The question is which of 13 crystals that contain titanium reaches a Debye temperature of 527.7 K, to within 10.0 K. Each candidate is calculated in turn using PET-MAD-S 1.6 in UPET. For every candidate, the mean atomic mass is known beforehand, as shown below.

```
candidate    structure  mean atomic mass (u)
Zr5TiN6           C2/m                  49.0
HfTi3Si2Ge2         Pm                  65.4
Ti8Si7Ge          Fmmm                  40.8
Ti2GaC            R-3m                  44.4
TiAs         rock salt                  61.4
Hf2TiWO8          C2/m                  59.7
BaSrTi2O6        Fm-3m                  41.7
ZrTi2WSi8         Amm2                  49.6
HfTiGe2           Pmma                  92.9
TiW3Ge8             Pm                  98.4
TiC          rock salt                  29.9
HfTiC2            Pmmn                  62.6
Ti8CN3            P2/m                  36.4
```

The choice was guided by earlier results for crystals that contain titanium, among which those with a higher mean atomic mass mostly have a lower Debye temperature.

1. For the first candidate, Hf2TiWO8, the result is 450.4 K.
2. Too low, so a crystal with a lower mean atomic mass is tried: ZrTi2WSi8, at 49.6 u, which gives 524.3 K.

ZrTi2WSi8 meets the target with 524.3 K, after two runs.